Here I looked for the strain along [110] under uniaxial stress that gives SiC (zinc blende) a band gap of 2.203 eV, allowing a deviation of 0.020 eV. All runs used GLLB-SC in GPAW. For the crystal structures, a relaxation with another method, r2SCAN, was done first. One thing to be aware of is that the setting cannot be varied freely. Runs are possible at 0, +1.2, +2.4 and +3.6 % and at no other values.

A first run at +3.6 % gives 2.049 eV. Starting at an extreme setting has a useful consequence here: the value was too low, so every remaining candidate lies on the same side. The next run used +1.2 % and returned 2.354 eV. A linear estimate from the last two runs suggests +2.4 %. I ran the nearest available setting, +2.4 %, and got 2.202 eV. Since this is within the tolerance, the search is finished, with three runs in total.